Adjusting biaxial strain in the (010) plane to reach a target volume per atom in HfTi3Si3Ge (Pm)

This section reports on a search for the biaxial strain in the (010) plane at which HfTi3Si3Ge (Pm) attains a volume per atom of 16.1 Å³, with a tolerance of 0.1 Å³. All runs use PBE in CP2K. Only the settings 0, +1.2, +2.4 and +3.6 % are open to calculation in the present work.

The initial run was made at 0 % and produced 15.9 Å³. The value obtained so far is too low. Since stretching a crystal usually gives it more volume, the next run was made at +2.4 %, which gives 16.4 Å³.

A straight line through the last two runs reaches the target at about +1.0 %. The nearest available setting is +1.2 %, which gave 16.1 Å³. This value agrees with the target of 16.1 Å³ within the tolerance, and the search ends here.

All of the runs discussed in this section are collected below in chronological order.

| strain (%) | volume per atom (Å³) |
|---|---|
| 0 | 15.9 |
| 2.4 | 16.4 |
| 1.2 | 16.1 |